# Screening crystals that contain lead by minimum direct gap

Here the task is to find, among 14 crystals that contain lead, a crystal with a minimum direct gap of 2.5 eV, within 0.1 eV. The minimum direct gap is calculated in VASP with optB86b-vdW, candidate by candidate. All structures used here had first been relaxed with PBEsol.

The following table gives the known mean atomic mass of every candidate.

```
candidate   structure  mean atomic mass (u)
ZrGePb2O6        Amm2                 67.42
PbS         rock salt                119.63
ScTaPb2O6      P4/mmm                 73.63
CaSn2PbO6      P4/mmm                 58.07
CaTi2PbO6         R3m                 43.90
ScNbPb2O6      P4/mmm                 64.83
CsPbBr3          Pnma                115.96
ScPb2BiO6      P4/mmm                 76.43
Pb2TeSe          R-3m                155.24
MgZnPb3Te5         Cm                134.93
GePbSeS3           P1                 75.83
TiSnPb2O6        Amm2                 67.70
Pb4Se3S        P4/mmm                137.22
Pb4Se3S          Pmmm                137.22
```

Earlier results for crystals that contain lead show that those with a higher mean atomic mass mostly have a smaller minimum direct gap. This relation guides the choice among the candidates.

1. The calculation for the first candidate, GePbSeS3, yields 0.7 eV.
2. Since the value is too low, CaSn2PbO6 is chosen next for its lower mean atomic mass of 58.07 u. It yields 1.6 eV.
3. To raise the value, a crystal with a lower mean atomic mass is needed. CaTi2PbO6, with 43.90 u, gives 2.5 eV.

With this result the search is complete after three runs, and this crystal is the one sought.